The question is which of 15 crystals of space group Cm has a band gap of 2.8 eV, within 0.2 eV. The band gap is calculated for one candidate at a time with HSEsol in VASP 6.6.1. Structures used here come from an earlier relaxation with PBEsol.

Already known for all candidates, the mean atomic mass is listed below.

```
candidate,mean atomic mass (u)
MgZn3O4,36
NaLi7O4,11
In2Cd3SnO8,58
Mg3HgTe2S2,74
ZrWMoO8,45
Mg4TeSe3,58
KLi3Tl2I3Br3,91
Zn6Te5Se,92
GaIn4Sb2P3,87
Hg5Te4Se,159
Sc2GaInO6,37
Y2HfSiO7,45
AlGa3Sb4,90
Ge3TeSeS,76
Ge2Sb2Te5,114
```

Earlier results for crystals of space group Cm show that those with a higher mean atomic mass mostly have a smaller band gap, and this guides the choice.

The first candidate is AlGa3Sb4, with a band gap of 1.0 eV. With the result too low, Mg4TeSe3 is chosen for its lower mean atomic mass of 58 u. It yields 2.8 eV. Its value matches the target of 2.8 eV within the tolerance, so the search ends here.